## Screening crystals of three elements for a prescribed band gap

The aim is to find, among 10 crystals of three elements, a crystal whose band gap equals 1.79 eV to within 0.08 eV. Candidates are evaluated successively by GFN1-xTB calculations with tblite. The crystal structures entering these calculations had been optimized with PBEsol. The mean atomic mass of each candidate, already known, is listed below.

\begin{tabular}{lr}
\hline
candidate & mean atomic mass (u) \\
\hline
HfSi3C4 (P3m1) & 38.85 \\
LiMo6Se8 (R-3) & 80.96 \\
Ag5BrCl4 (C2/m) & 76.11 \\
Si6Ge5Sn (P3m1) & 54.20 \\
Si4SnC5 (P3m1) & 29.11 \\
Si6GeC7 (R3m) & 23.23 \\
HfTi3O8 (Cm) & 37.51 \\
Si3Ge3C (Cm) & 44.88 \\
Y3Si6N11 (P4bm) & 29.47 \\
TiSi5C6 (P3m1) & 21.70 \\
\hline
\end{tabular}

Within crystals of three elements, a higher mean atomic mass has mostly been found together with a smaller band gap in previous results, and this observation informs which candidate is examined next. The first candidate is Si6GeC7, with a calculated band gap of 2.24 eV. With the result too high, HfTi3O8 is selected for its higher mean atomic mass (37.51 u). Its calculated value is 1.78 eV. This crystal is therefore the one sought, and the search ends after two runs.